The question is at which pressure the lattice parameter c of Ba2LaCu3O7 (Pmmm) reaches 11.62 Å, within 0.02 Å. Calculations with PET-OMAD-S in UPET answer it. Calculations are available only at 0, 2.5, 5, 7.5 and 10 GPa, so the answer must be chosen from these settings.

Starting at 0 GPa gives 11.73 Å.

Because pressure usually shortens the lattice parameters, a value that is too high calls for a move to 2.5 GPa. That setting gives 11.61 Å. The target of 11.62 Å is thereby reached within the tolerance, after two runs in total.